In this part I wanted to find out which of 12 crystals that contain zinc has a formation energy of -1.0766 eV/atom, within 0.0600 eV/atom. I calculated the formation energy for one candidate at a time with AM05 in SIESTA 5.4.2.

I started from the known mean atomic mass of the candidates, listed below.

| candidate | structure | mean atomic mass (u) |
|---|---|---|
| CaZn3O4 | Pm-3m | 38 |
| KZnAs | P6_3mc | 60 |
| ZnCd3Te2Se2 | P3m1 | 102 |
| ZnCdTe2 | P6_3mc | 108 |
| MgZnO2 | P3m1 | 30 |
| MgZn2Hg2O5 | C2/m | 64 |
| ZnCdTe2 | R3m | 108 |
| MgZnSe2 | P6_3mc | 62 |
| LaZn | CsCl type | 102 |
| MgZnSnO4 | Imma | 39 |
| ZnCd3O4 | P-43m | 58 |
| Zn2HgO3 | Cm | 63 |

Among crystals that contain zinc, a higher mean atomic mass mostly goes with a higher formation energy, according to earlier results. This helped me decide which candidate to try.

1. My first calculation was for KZnAs, with a result of -0.3138 eV/atom.
2. To bring the result down, I went to MgZnO2, which has a lower mean atomic mass (30 u). Its result was -2.0143 eV/atom.
3. The straight line through the two most recent results meets the target at a mean atomic mass of about 47 u. The nearest candidate still left was MgZnSnO4 (39 u), which gave -1.9145 eV/atom.
4. This was too low, so I chose a crystal with a higher mean atomic mass next: ZnCd3O4, whose mean atomic mass is 58 u. It gave -1.1820 eV/atom.

In the end, the search gave no crystal in the range I needed. My results and the search rule placed the wanted mean atomic mass between 58 u and 60 u, and none of the candidates still open to me has a value there. The nearest result I obtained belongs to ZnCd3O4, with -1.1820 eV/atom.